The density of states near the Fermi level of TiAu4 (I4/m) as a function of thickness of a film with (101) faces: search for the target value

Sought is the thickness of a film with (101) faces at which TiAu4 (I4/m) has a density of states near the Fermi level of 0.61 states/eV per atom, within 0.01 states/eV per atom. Calculations with PBEsol in the unnamed code are used. Runs are restricted to 6.7, 10.1, 13.5 and 16.9 Å, and no other settings can be used.

Starting at 16.9 Å, the result is 0.50 states/eV per atom. The opening run at the outermost setting gave too low a value. The search was accordingly continued on the only side left, with 13.5 Å, for which 0.54 states/eV per atom was obtained.

Not far enough yet. The next run is made further on, at 6.7 Å, and gives 0.70 states/eV per atom. The results at 6.7 Å and 13.5 Å bracket the target. The next run, at 10.1 Å, gives 0.60 states/eV per atom. The target of 0.61 states/eV per atom is thus met within the tolerance, and the search is concluded after four runs.